# Screening crystals of four elements for a chosen value of the mean nearest-neighbour distance

Which of 13 crystals of four elements has a mean nearest-neighbour distance of 2.20 Å, to within 0.04 Å? We calculate the mean nearest-neighbour distance with rVV10 in the unnamed code, one candidate at a time. The candidates and their known mean atomic masses are as follows.

| candidate | structure | mean atomic mass (u) |
|---|---|---|
| SnPbSeS | Pm | 109 |
| WMo3Se6S2 | Cm | 84 |
| TiMo3Te4S4 | P3m1 | 81 |
| Zr2AlRh4Sb | R-3m | 93 |
| Sc4In2Sb3N3 | P3m1 | 68 |
| HfPtPbO4 | I4mm | 92 |
| AgPbBrO | P4/nmm | 103 |
| AlBPN | P-6m2 | 21 |
| BiSb2AsS6 | Cm | 72 |
| ScAl2B3N6 | P-6m2 | 18 |
| AsPN2F4 | Cm | 26 |
| W2Mo3Se7S3 | Cm | 87 |
| ReWSeS3 | P3m1 | 91 |

Earlier results for crystals of four elements show that those with a higher mean atomic mass mostly have a larger mean nearest-neighbour distance. This guides the choice of the next candidate. The first candidate is Zr2AlRh4Sb, with a mean nearest-neighbour distance of 2.68 Å. Too high. The next candidate, Sc4In2Sb3N3, has a lower mean atomic mass (68 u) and gives 2.39 Å. To bring the value down, we pick AsPN2F4, whose mean atomic mass of 26 u is lower. This yields 1.64 Å. The search ends without a match. On the results so far and the rule guiding the search, the crystal sought should have a mean atomic mass between 26 u and 68 u, yet none of the untried candidates falls in that range. The closest result was that of Sc4In2Sb3N3, at 2.39 Å.